Locating the biaxial strain in the (100) plane at which ScTaO4 (P2_1) reached the desired volume per atom

The question was at which biaxial strain in the (100) plane the volume per atom of ScTaO4 (P2_1) would reach 11.374 Å³, within 0.030 Å³. Calculations with SevenNet-0 in SevenNet 0.13.0 were used to answer it. Calculations could be performed at 0, +1.5, +3 and +4.5 %, and at these settings alone.

The search began at +3 %, where the value came out at 11.588 Å³.

So far the result had been too high. It is known that stretching a crystal usually gives it more volume. The search therefore moved to 0 %, and this gave 11.159 Å³.

A straight line through the last two runs reached the target at about +1.5 %. The nearest available setting was +1.5 %, which gave 11.371 Å³.

This was within the tolerance: +1.5 % gave 11.371 Å³, and the target of 11.374 Å³ was reached after three runs.

The following table gathers all the runs in the order in which they were made.

| strain (%) | volume per atom (Å³) |
|---|---|
| 3 | 11.588 |
| 0 | 11.159 |
| 1.5 | 11.371 |